**Setting the lattice parameter a of Ni3RuSi8 (Pm-3m) by varying the share of Ni replaced by Co**

For Ni3RuSi8 (Pm-3m), the share of Ni replaced by Co giving a lattice parameter a of 5.4717 Å (within 0.0010 Å) is determined by a series of PET-OMat-S runs in UPET 0.3.1. No settings other than 0, 33.3, 66.7 and 100 % were considered in the runs.

The search is started at 0 %, which gives 5.4857 Å.

Since the value at the extreme setting was already too high, the search is limited to the settings on one side. 66.7 % is tried next and gives 5.4669 Å.

Since the target is bracketed by the runs at 0 % and 66.7 %, the next run is made at 33.3 %, between the two. It yields 5.4719 Å.

The target of 5.4717 Å is met within the tolerance, and the search is stopped.

For exactly 5.4717 Å, interpolation between the runs suggests a setting of about 34.6 %.